Finding the biaxial strain in the (001) plane that gives Zr3HfO8 (P-4m2) a set minimum direct gap

At which biaxial strain in the (001) plane does the minimum direct gap of Zr3HfO8 (P-4m2) come to 3.931 eV, within 0.010 eV? We find out with PBE in ABINIT. We can run the calculation only at -0.8, 0, +0.8 and +1.6 %.

We begin with +0.8 %. This gives 4.077 eV.

The result lies too high. A single run cannot show the trend. We test +1.6 % and get 3.936 eV.

This is close enough. We end the search here.